## Searching among crystals of the Cu3Au type that contain hydrogen for a target volume per atom

The task is to find, among 11 crystals of the Cu3Au type that contain hydrogen, a crystal whose volume per atom is 35.0 Å³, within 1.0 Å³. Each candidate is calculated in turn with PBE as implemented in the unnamed code. The mean atomic mass of each candidate is already known and is listed below.

| candidate | mean atomic mass (u) |
|---|---|
| Na3H | 17.5 |
| CoH3 | 15.5 |
| Ca3H | 30.3 |
| Be3H | 7.0 |
| Rb3H | 64.4 |
| Zr3H | 68.7 |
| PtH3 | 49.5 |
| ZnH3 | 17.1 |
| Bi3H | 157.0 |
| HgH3 | 50.9 |
| NiH3 | 15.4 |

Among crystals of the Cu3Au type that contain hydrogen, a higher mean atomic mass has mostly gone together with a larger volume per atom in earlier results, and the choice of candidates is guided by this.

1. The first candidate is Rb3H, with a volume per atom of 60.3 Å³.
2. The value exceeds the target, so we turn to a lower mean atomic mass and calculate Be3H (7.0 u), which yields 7.3 Å³.
3. The last two results define a straight line that reaches the target at a mean atomic mass of about 37.0 u. The nearest candidate still available is Ca3H, with 30.3 u, and its result is 34.3 Å³.

Ca3H meets the target with 34.3 Å³, after three runs.